The aim is to find, among 11 crystals of four elements, one whose volume per atom is 12.52 Å³ within 0.80 Å³. Candidates are done one at a time, with PBE in VASP 6.6.1.

The candidates and their known mean atomic mass are as follows:

\begin{tabular}{lr}
\hline
candidate & mean atomic mass (u) \\
\hline
HfTi2CN2 (I4mm) & 52.4 \\
BaCdSbF (P4/nmm) & 97.6 \\
GaBSbN3 (P3m1) & 40.7 \\
Sr3Fe2NiO6 (P4/mmm) & 44.1 \\
Er4Zr5Co2As4 (P4/mbm) & 102.8 \\
TiVCo2Si2 (P2\_1/m) & 45.5 \\
Cd4TeSe2S (Pm) & 95.9 \\
In4SbAsP2 (P-4m2) & 89.7 \\
Nd3Y5Zn2Fe2 (F-43m) & 93.3 \\
Zr3CoNi2Si3 (P3m1) & 59.4 \\
ScAl2GaN4 (P2/m) & 28.1 \\
\hline
\end{tabular}

Earlier results on crystals of four elements give a trend. Where the mean atomic mass is higher, the volume per atom is mostly larger. The choice of candidate follows it.

Nd3Y5Zn2Fe2 goes first and gives 25.11 Å³.

Since this exceeds the target, the search moves to a lower mean atomic mass. TiVCo2Si2 has 45.5 u and gives 12.52 Å³.

This is the crystal that was sought. The search ends.